Which of these 13 crystals of space group Pm reaches a longitudinal speed of sound of 3.4 km/s, within 0.2 km/s? We find out by running PET-OMat-S in UPET on one candidate after another. From earlier calculations we already know the mean nearest-neighbour distance of each candidate:

```
candidate    mean nearest-neighbour distance (Å)
Zr2TiNiSi4                                 2.512
TaNb2MoAs8                                 2.621
Nb3VB4                                     2.111
TaNb3PN3                                   2.286
Hf2Nb2CN3                                  2.214
Si2GeSn3N8                                 1.852
Pd3Pt2IrGe3                                2.517
Cu5Au3Sn8                                  2.653
WSnO5                                      1.928
Mg2CdCuO4                                  2.005
CoRh                                       2.534
Y3Sc4AlN8                                  2.224
NiPdPt2Ge4                                 2.471
```

We can use a trend from earlier results. For crystals of space group Pm, the longitudinal speed of sound is mostly lower where the mean nearest-neighbour distance is larger.

Our first calculation, for Si2GeSn3N8, gives 6.5 km/s.

The value is too high. Going to a larger mean nearest-neighbour distance, the next candidate is NiPdPt2Ge4 at 2.471 Å, giving 4.2 km/s.

Too high, so we move to a larger mean nearest-neighbour distance and try TaNb2MoAs8 (2.621 Å), which gives 5.2 km/s.

The rule of thumb fails for TaNb2MoAs8, whose result moves away from the target. The mean nearest-neighbour distance is not everything, so the search goes on. Since the result is above the target, we pick Cu5Au3Sn8, with a larger mean nearest-neighbour distance of 2.653 Å. Result: 3.4 km/s.

This is the crystal we were looking for, found after four runs.